**Finding a crystal with a given volume per atom among crystals of the WC type that contain titanium**

In this example we search 10 crystals of the WC type that contain titanium for a volume per atom of 19.402 Å³, allowing 0.400 Å³, and we calculate the volume per atom of one candidate at a time with PBEsol in Quantum ESPRESSO 7.5. The mean atomic mass of each candidate is known beforehand and is listed below.

| candidate | mean atomic mass (u) |
|---|---|
| TiV | 49.40 |
| TiCu | 55.71 |
| TiO | 31.93 |
| ZrTi | 69.55 |
| TiS | 39.96 |
| TiCo | 53.40 |
| TiAl | 37.42 |
| TiSe | 63.42 |
| MgTi | 36.09 |
| TiN | 30.94 |

Our choice is guided by earlier results for crystals of the WC type that contain titanium, in which a higher mean atomic mass mostly went along with a larger volume per atom.

The search opens with TiS, whose calculated volume per atom is 14.300 Å³. To raise the result, a candidate with a higher mean atomic mass is selected: TiCu (55.71 u), giving 13.694 Å³. The result for TiCu moved away from the target, against the rule of thumb, so the mean atomic mass is evidently not all that counts. We nevertheless continue the search. As the last result is too low, we pick ZrTi, whose mean atomic mass of 69.55 u is higher, and find 19.672 Å³. For ZrTi we obtain 19.672 Å³, which meets the target of 19.402 Å³, and we stop after three runs.